## Identification of a crystal with a specified effective electron mass among crystals of space group C2/m

Among 9 crystals of space group C2/m, a crystal with an effective electron mass of 0.22 mₑ ± 0.01 mₑ is sought. Candidates are calculated one after another using VASP at the PBEsol level. The minimum direct gap of each candidate is known from earlier calculations and is listed below.

| candidate | minimum direct gap (eV) |
|---|---|
| Zr2SiGeO8 | 1.280 |
| ScAlBi2O6 | 1.648 |
| Bi4INO4 | 0.316 |
| Sr2CdTeO6 | 1.809 |
| AgAsO2 | 2.139 |
| Y2Ge2O7 | 4.029 |
| ScInO3 | 2.938 |
| YAlIn2N4 | 1.403 |
| Sr2ZrHfO6 | 3.837 |

Among crystals of space group C2/m, a larger minimum direct gap has mostly been found together with a larger effective electron mass in earlier results, and the search is guided accordingly.

1. Sr2ZrHfO6 was calculated first and yielded 0.60 mₑ.
2. To bring the value down, the search moved to a smaller minimum direct gap: Zr2SiGeO8, with 1.280 eV, gave 0.43 mₑ.
3. Since the value was above the target, Bi4INO4 was tried next, with a smaller minimum direct gap of 0.316 eV. The result was 0.22 mₑ.

This is within the tolerance of the target, so this crystal is the one sought, and the search was ended after three runs.